A band gap of 2.123 eV, to within 0.100 eV, is sought among 13 crystals of 5 elements. One candidate at a time is calculated with PBEsol in GPAW 26.7.0.

The mean atomic mass of each candidate is already known and is listed below.

```
candidate,mean atomic mass (u)
Fe3Co3Ni3Pd2Pt (Pm),77.4
Ba4ZrTi2SnO12 (Pmm2),52.3
SrCaTiSnO6 (I-4),39.0
ScZr2Hf2AlN2 (P3m1),79.9
SrCaZrSnO6 (P4/mmm),43.4
Mg3CdHgSe4S (Pm),73.4
TaNb2VAs2P2 (Pmm2),78.7
Cs2AlInBr4Cl2 (I4/mmm),79.8
In2BiSbSe2S2 (P2_1/m),97.8
Li2HgSiTeSe3 (Cc),75.9
PdPtIr2Si2Ge2 (Pm),110.9
Ge3SnTeSe2S (Pmm2),81.8
CaZrTiPbO6 (Pmm2),48.2
```

Among crystals of 5 elements, those with a higher mean atomic mass have mostly been found to have a smaller band gap. The choice is guided accordingly.

For Ge3SnTeSe2S, the first candidate, a band gap of 0.000 eV is calculated.

The value falls short of the target. Next, SrCaZrSnO6 is chosen for its lower mean atomic mass (43.4 u), and 2.113 eV is obtained.

This crystal is accordingly taken as the one that was looked for, and no further crystals are examined.